Which of 12 crystals of space group Cm that contain carbon comes to a longitudinal speed of sound of 6.4 km/s, within 0.1 km/s, was determined through successive PET-MAD-S 1.6 calculations in UPET, one candidate per run.

The mean nearest-neighbour distance of each candidate is known from earlier calculations and is listed in the following table.

\begin{tabular}{lr}
\hline
candidate & mean nearest-neighbour distance (Å) \\
\hline
Zr3Ti3C2N4 & 2.19 \\
Si7Ge2Sn3C2 & 2.18 \\
Zr3HfSi4C8 & 1.96 \\
Si5Ge3PbC3 & 2.06 \\
Si3Ge2SnC2 & 2.09 \\
TiTaCN & 2.15 \\
Ta5NbC3 & 2.19 \\
Si8GeSn6C & 2.34 \\
Si7Ge3Sn3C & 2.29 \\
HfTiCN & 2.18 \\
Si3PbC4 & 1.93 \\
ZrHf5C5N & 2.30 \\
\hline
\end{tabular}

For crystals of space group Cm that contain carbon, earlier calculations indicate that the longitudinal speed of sound is mostly lower where the mean nearest-neighbour distance is larger. The search made use of this. The search begins with Si7Ge2Sn3C2, which gives 5.9 km/s. The value being too low, the search turns to Si3Ge2SnC2, which has a smaller mean nearest-neighbour distance (2.09 Å). Its calculated value is 6.4 km/s. This crystal is therefore the one that was sought, and the search ended there.